### Finding the pressure that gives CdPb4Te5 (C2/m) the wanted mean nearest-neighbour distance

At which pressure does the mean nearest-neighbour distance of CdPb4Te5 (C2/m) reach 3.0657 Å, within 0.0050 Å? We answer this with calculations using PBEsol in VASP. Only the settings 0, 1.5, 3, 4.5 and 6 GPa can be used for the runs, so we have to pick from this list.

Our first run is at 0 GPa. It gives 3.1240 Å. The value so far is too high. Since pressure usually brings the atoms closer together, the next run uses 3 GPa, and it gives 3.0667 Å. This falls within the tolerance, so the search is finished.